A target minimum direct gap among crystals that contain zinc

Here 10 crystals that contain zinc are searched for a minimum direct gap of 0.60 eV, within 0.10 eV, with one candidate at a time calculated by LDA in FLEUR. The crystal structures had been relaxed with PBE before these calculations.

Listed below is the mean atomic mass of every candidate, which is known in advance.

| candidate | mean atomic mass (u) |
|---|---|
| Zn2In2O5 (P6_3/mmc) | 48.9 |
| ZnGeN2 (Pna2_1) | 41.5 |
| MgZn2CdTe4 (P3m1) | 97.2 |
| ZnCdSeS (P3m1) | 72.2 |
| La2TiZnO6 (R-3) | 48.7 |
| Mg3ZnO4 (Cmmm) | 25.3 |
| ZnF2 (Pbcn) | 34.5 |
| MgZn4O5 (R3m) | 36.6 |
| ZnCdSe2 (R3m) | 83.9 |
| Zn2TeS (P-4m2) | 72.6 |

Earlier results for crystals that contain zinc show that those with a higher mean atomic mass mostly have a smaller minimum direct gap, which guides the choice among these candidates. To begin with, Mg3ZnO4 is calculated and yields 3.17 eV. With the result above the target, Zn2TeS is chosen for its higher mean atomic mass of 72.6 u. It gives 0.69 eV. The crystal thus meets the target within the tolerance, and the search ended.